# Screening crystals of space group P3m1 that contain phosphorus for a target minimum direct gap

This search identifies, among 14 crystals of space group P3m1 that contain phosphorus, a crystal whose minimum direct gap equals 0.935 eV within 0.060 eV, calculating one candidate at a time (TPSS, VASP).

Known values of mean atomic mass for all candidates are given below.

| candidate | mean atomic mass (u) |
|---|---|
| Al3Sb2P | 59.2 |
| Al2Ga3InP6 | 47.0 |
| MgCd2AsP | 71.0 |
| AlInAsP | 61.9 |
| Al2GaAs2P | 50.8 |
| Al2GaAsP2 | 43.4 |
| Al3As2P | 43.6 |
| AlB2AsP2 | 30.9 |
| B6Sb5P | 58.7 |
| Ga3InP4 | 56.0 |
| GaBPN | 31.4 |
| AlSbAsP | 63.7 |
| Al3AsP2 | 36.3 |
| Al2InAsP2 | 50.9 |

For crystals of space group P3m1 that contain phosphorus, earlier results link a higher mean atomic mass mostly to a smaller minimum direct gap. This guides the selection.

For Al2GaAs2P, the first candidate, the minimum direct gap is 1.460 eV.

To lower the result, the next candidate has a higher mean atomic mass: AlInAsP at 61.9 u, yielding 0.892 eV.

This crystal meets the target of 0.935 eV, ending the search after two runs.